At which biaxial strain in the (001) plane does the maximum zone-centre phonon frequency without LO shift of Rb2PdTe2 (Immm) reach 216 cm⁻¹, within 1 cm⁻¹? We answer this with LDA calculations in GPAW. The available settings are -1.5, 0, +1.5 and +3 %. No other settings can be run.

The search begins at +3 %, which gives 193 cm⁻¹. The search started at an end of the range. That result is too low. The remaining settings all lie on one side. We run 0 % next and obtain 209 cm⁻¹. A straight line through the last two runs reaches the target at about −1.3 %. The nearest available setting is −1.5 %. It gives 216 cm⁻¹. This value is within the tolerance of the target. The search took three runs in total.